At which biaxial strain in the (001) plane does the mean nearest-neighbour distance of Bi2SeO2 (I4/mmm) reach 2.5426 Å, within 0.0020 Å? I answer this with MACE-MPA-0 calculations in MACE. Only the following settings can be used for a run: -1.6, -0.8, 0, +0.8 and +1.6 %.

I start at -0.8 %, which gives 2.5271 Å.
So far the result has been too low. Stretching a crystal usually moves its atoms apart, which is why I chose +0.8 % for the next run. The result was 2.5427 Å.
The search is complete after two runs, as the result falls within the tolerance.
By interpolation between runs, the setting for exactly 2.5426 Å is about +0.790 %.